Target: a band gap of 3.26 eV, within 0.10 eV. Candidates: 11 crystals with the wurtzite structure. Method: HSE06 in the unnamed plane-wave code, one candidate per run. The structures used here come from a prior relaxation with r2SCAN.

The candidates and their known mean atomic masses:

| candidate | mean atomic mass (u) |
|---|---|
| CdTe | 120 |
| GaN | 42 |
| GaAs | 72 |
| AlN | 20 |
| AlAs | 51 |
| HgSe | 140 |
| InN | 64 |
| BSb | 66 |
| TaN | 97 |
| SiSn | 73 |
| AlP | 29 |

Previous results on crystals with the wurtzite structure indicate that the band gap is mostly smaller when the mean atomic mass is higher. This trend directs the search.

For BSb, the first candidate, the band gap is 1.35 eV.

This is too low, so the next candidate has a lower mean atomic mass: AlN, with 20 u. It gives 5.60 eV.

By a linear estimate, the target corresponds to a mean atomic mass of about 45 u. Among the remaining crystals, GaN at 42 u is closest. It gives 3.20 eV.

The crystal meets the criterion, so no further candidate is needed. Total: three runs.